Finding the strain along [11-20] under uniaxial stress at which PtSn2Se6 (P-3m1) reaches a given uniaxial stress

Problem: find the strain along [11-20] under uniaxial stress for which the uniaxial stress of PtSn2Se6 (P-3m1) equals -2.41 GPa within a tolerance of 0.20 GPa. Calculations use PET-MAD-S 1.6+D3(BJ) in UPET 0.3.1. Consider only -2.4, -1.2, +1.2 and +2.4 %, since runs at any other setting are not possible here.

A first calculation at +1.2 % gives 1.19 GPa. The current result is too high. It is known that more stretching needs more tensile stress. The search therefore moves to -2.4 %, which gives -2.47 GPa. This meets the target of -2.41 GPa within the tolerance. The search ends after two runs.